At what share of Te replaced by Se does Bi2Te2S (R-3m) reach a lattice parameter b of 4.2489 Å, to within 0.0080 Å? To find out, we run r2SCAN+D3(BJ) calculations in VASP at several settings. Calculations are possible at 0, 25, 50, 75 and 100 %, and at no other settings.

We start at 75 % and get 4.1350 Å. We are below the target, but one run does not give us a slope. At 100 %, the next run gives 4.0936 Å. The last two results, joined by a straight line, point to about 6 %. Running at the nearest available setting, 0 %, gives 4.2541 Å. That is close enough to 4.2489 Å, and the search ends after three runs.

The table below lists every run described above, in the order they were carried out.

```
share replaced (%),b (Å)
75,4.1350
100,4.0936
0,4.2541
```